Which of these 10 crystals of space group Fmmm has a maximum zone-centre phonon frequency without LO shift of 291.25 cm⁻¹, within 10.00 cm⁻¹? Each candidate is calculated in turn, with SevenNet-0 in SevenNet. Candidates and their known mean atomic mass:

| candidate | mean atomic mass (u) |
|---|---|
| NbW2Si6 | 69.9 |
| GaInTeS | 86.1 |
| Re2W | 185.4 |
| GaInTeSe | 97.8 |
| VW2Si6 | 65.2 |
| SrSbBr | 96.4 |
| CoNiB | 42.8 |
| TiSiO4 | 23.3 |
| TaW2Si6 | 79.7 |
| Ta2W | 181.9 |

Earlier data on crystals of space group Fmmm help here. Those with a higher mean atomic mass tend to have a lower maximum zone-centre phonon frequency without LO shift. So the mean atomic mass points to the next candidate.

For CoNiB, the first candidate, the calculation gives 500.88 cm⁻¹. Since the result is too high, the next candidate has a higher mean atomic mass. This is TaW2Si6, with 79.7 u. Its result: 343.71 cm⁻¹. Draw a straight line through the last two results. The target falls at a mean atomic mass of roughly 92.0 u. Next: SrSbBr, with 96.4 u. It gives 179.95 cm⁻¹. The last two results define a straight line. It meets the target near a mean atomic mass of 85.0 u. Closest left: GaInTeS, at 86.1 u, giving 297.01 cm⁻¹. This crystal matches the target 291.25 cm⁻¹. The search stops after four runs.